Among 14 crystals of space group P3m1, one with a mean nearest-neighbour distance of 2.50 Å (tolerance 0.03 Å) is sought. Each candidate is calculated in turn with PBEsol in VASP. Candidates with their known mean atomic mass:

```
candidate    mean atomic mass (u)
Ge5Pb2C                      98.7
HgCdSe2                     117.7
Zn2BeCd3S6                   55.8
In4Au3Sn2                   143.1
MgZn2CdO4                    41.4
ScGaBN3                      27.9
Al2GaBN4                     23.8
Co6Ni2SiGe3                  59.7
CoCuAuSn                    109.5
MgCd3Sn2O6                   57.9
AlGa3As2N2                   51.8
ScGa4InN6                    43.6
CoNi2Pt3Si3                  94.0
Hf2NbSiC4                    65.8
```

In earlier results for crystals of space group P3m1, mean atomic masses and mean nearest-neighbour distances mostly rise together, a higher mean atomic mass going with a larger mean nearest-neighbour distance. This guides the choice.

Start with Zn2BeCd3S6: 2.33 Å. Too low. Next is Hf2NbSiC4, whose mean atomic mass is higher (65.8 u). Result: 2.03 Å. Hf2NbSiC4 moves away from the target, so mean atomic mass is not the only factor. Continuing. To bring the value up, the next pick had a higher mean atomic mass. It was HgCdSe2, whose mean atomic mass was 117.7 u, and the result was 2.65 Å. A straight line through the last two results puts the target at a mean atomic mass of about 105.1 u. Nearest among those left is CoCuAuSn (109.5 u), which gives 2.49 Å. This crystal is therefore the answer, found after four runs.